Selection among crystals of space group C2/m of a crystal with a prescribed minimum direct gap

Among 14 crystals of space group C2/m, a crystal is sought whose minimum direct gap is 1.6 eV, to within 0.2 eV. For this purpose the minimum direct gap is calculated candidate by candidate with PBEsol using VASP.

From earlier calculations, the formation energy is known for each of the candidates. The table below gives these values.

| candidate | formation energy (eV/atom) |
|---|---|
| Cs2CuAgO2 | −0.896 |
| NbZn2AsO7 | −1.806 |
| Hf2In2O7 | −2.585 |
| Mg4HfTiO8 | −3.048 |
| TaSN | −0.834 |
| Ce3ZrO8 | −3.521 |
| LiAu7O4 | −0.164 |
| ZrAg2PbS4 | −0.706 |
| Pb7Te6Se | −0.394 |
| Zn2GeSnO6 | −1.622 |
| TaAlO4 | −3.030 |
| HfSiO4 | −3.135 |
| Hf2Ge3O10 | −2.183 |
| YGaInN3 | −0.556 |

In earlier results for crystals of space group C2/m, the minimum direct gap mostly falls as the formation energy rises, a higher formation energy going with a smaller minimum direct gap. This trend guides the selection. A value of 4.4 eV results for TaAlO4, the first candidate. A crystal with a higher formation energy is needed because the last value is too high. The choice falls on TaSN (formation energy −0.834 eV/atom), which gives 1.2 eV. If the last two results are joined by a straight line, the target corresponds to a formation energy of about −1.109 eV/atom. Among the remaining crystals, Cs2CuAgO2, at −0.896 eV/atom, lies nearest. It yields 1.3 eV. A crystal with a lower formation energy is needed because the last value is too low. The choice falls on Zn2GeSnO6 (formation energy −1.622 eV/atom), which gives 1.6 eV. With this, the crystal that was sought has been found.